Matching a wanted effective electron mass across crystals of two elements

The task: find one of 11 crystals of two elements whose effective electron mass is 0.286 mₑ, within 0.060 mₑ. We calculate candidates one by one with TPSS in VASP. The table below shows the band gap for each candidate, taken from earlier calculations.

| candidate | structure | band gap (eV) |
|---|---|---|
| AlAs | wurtzite | 1.851 |
| AlN | zinc blende | 3.294 |
| CdSe | zinc blende | 0.706 |
| FeS2 | Pnnm | 1.020 |
| HfO2 | Pca2_1 | 4.455 |
| Sn3N4 | I-43d | 0.317 |
| SnO2 | rutile | 0.973 |
| SiO2 | P6_222 | 5.938 |
| ZnO | wurtzite | 0.774 |
| CdS | zinc blende | 1.236 |
| NaI | rock salt | 3.897 |

The choice follows a trend from earlier results for crystals of two elements: a larger band gap mostly comes with a larger effective electron mass.

1. We start with CdS. The result is 0.133 mₑ.
2. We need a higher value, so we move to a larger band gap. AlN has 3.294 eV and gives 0.365 mₑ.
3. Above the target. Next comes AlAs, with a smaller band gap of 1.851 eV. It gives 0.304 mₑ.

So this crystal is the one we want. The search ends.